Take HfWN2 (P-6m2). Which strain along [0001] under uniaxial stress gives it a density of states near the Fermi level of 0.331 states/eV per atom, to within 0.004 states/eV per atom? We'll find out by running WC in ABINIT 10.8.3. One thing to know: the crystal structures came from an earlier relaxation with PBE. Runs are possible at -2.4, -1.6, -0.8 and 0 %. That's the full list.

Let's begin at -1.6 %. We get 0.356 states/eV per atom.

That's too high. One run doesn't tell us which way to go. So we try 0 % next. It gives 0.295 states/eV per atom.

Put a straight line through those two points. The target sits at roughly -0.94 %. We run -0.8 %, the nearest setting, and get 0.329 states/eV per atom.

That is within the tolerance. We stop here.